# Worked example: searching crystals that contain bromine for a target band gap

The task: among 10 crystals that contain bromine, find one with a band gap of 3.97 eV, give or take 0.20 eV. Each candidate is calculated separately with PBE0, using the unnamed code. For every candidate the mean atomic mass is already known. Here it is:

| candidate | mean atomic mass (u) |
|---|---|
| NaBr (rock salt) | 51.45 |
| LiBr (rock salt) | 43.42 |
| NH4Br (P-43m) | 16.32 |
| BaBrF (P4/nmm) | 78.74 |
| LaBr3 (P6_3/m) | 94.66 |
| BiTeBr (P3m1) | 138.83 |
| RbBr (rock salt) | 82.69 |
| CsHgBr3 (cubic perovskite) | 114.64 |
| CsSnBr3 (cubic perovskite) | 98.27 |
| HgBr (I4/mmm) | 140.25 |

For crystals that contain bromine, earlier results show the mean atomic mass and the band gap mostly moving in opposite directions, so a higher mean atomic mass suggests a smaller band gap. That guides our choice.

First up is BaBrF, with a result of 6.78 eV. Since the result exceeds the target, the next candidate has a higher mean atomic mass. This is CsHgBr3 (114.64 u), which gives 0.00 eV. A linear estimate from the last two results suggests a mean atomic mass of roughly 93.62 u. We take LaBr3, whose mean atomic mass of 94.66 u is nearest, and get 5.38 eV. A straight line through the last two results puts the target at a mean atomic mass of about 99.90 u. Of the remaining candidates, CsSnBr3 comes nearest (98.27 u), and it gives 1.53 eV. At this point the exercise has a clear outcome. Following the rule, the wanted crystal should have a mean atomic mass from 94.66 u to 98.27 u, but no untried candidate lies in that interval. Of the crystals we did compute, LaBr3 came nearest, with 5.38 eV. In all, the search took four runs.